Goal: a cohesive energy of 1.46 eV/atom, within 0.06 eV/atom, among 14 crystals that contain zinc. Candidates are calculated singly with Hartree-Fock in VASP. All calculations start from structures that had been relaxed with r2SCAN.

Known values of the mean atomic mass for the candidates are listed here.

```
candidate    structure  mean atomic mass (u)
ZnAlPSe            R3m                    51
MgZnO2           P-4m2                    30
ZnGeO3             R3c                    37
ZnCdO2           P-4m2                    52
ZnCdTeSe          Pmm2                    96
ZnBeSe2            R3m                    58
SrZn2O3           Immm                    44
CaZnO2           P-4m2                    34
ZnBeTe2            R3m                    82
HgZnTe2          P-4m2                   130
ZnSiO3             R3c                    28
ZnAlSbSe           R3m                    73
ZnCN2             R-3m                    26
ZnTe       zinc blende                    96
```

The choice of candidate rests on a trend from earlier results for crystals that contain zinc. Those with a higher mean atomic mass mostly show a lower cohesive energy.

The calculation for ZnAlSbSe, the first candidate, gives 1.80 eV/atom.

The result is too high. With a higher mean atomic mass of 96 u, ZnCdTeSe is next and gives 1.47 eV/atom.

This crystal is the one sought, and the search ends.